It is to be found which of 11 crystals that contain germanium reaches a maximum zone-centre phonon frequency without LO shift of 1143 cm⁻¹ to within 40 cm⁻¹. For this, PBEsol calculations in GPAW 26.7.0 are run on one candidate at a time. For each candidate, the mean nearest-neighbour distance has been determined in earlier calculations. These values are collected in the table below.

| candidate | structure | mean nearest-neighbour distance (Å) |
|---|---|---|
| ZrGeC2 | P3m1 | 2.03 |
| Si2Ge | I-4m2 | 2.38 |
| SiGe | Ama2 | 2.38 |
| CaGe2 | CdI2 type | 2.69 |
| SiGe3 | P-4m2 | 2.42 |
| CdGeH2O4 | Pm | 1.40 |
| SiGeO4 | F-43m | 1.64 |
| WMoSi2Ge2 | P4mm | 2.62 |
| Ge4Te3Se | Pm | 2.74 |
| MnFeGe4 | I422 | 2.50 |
| Rb2GeF6 | Fm-3m | 2.09 |

Among crystals that contain germanium, a larger mean nearest-neighbour distance has mostly been found together with a lower maximum zone-centre phonon frequency without LO shift in earlier results. The choice of the next candidate is guided by this.

A first calculation was made for Rb2GeF6, giving 599 cm⁻¹. The value is too low. The search moves to a smaller mean nearest-neighbour distance. For SiGeO4, with 1.64 Å, the result is 1161 cm⁻¹. This crystal is therefore taken to be the one sought, and the search is concluded after two runs.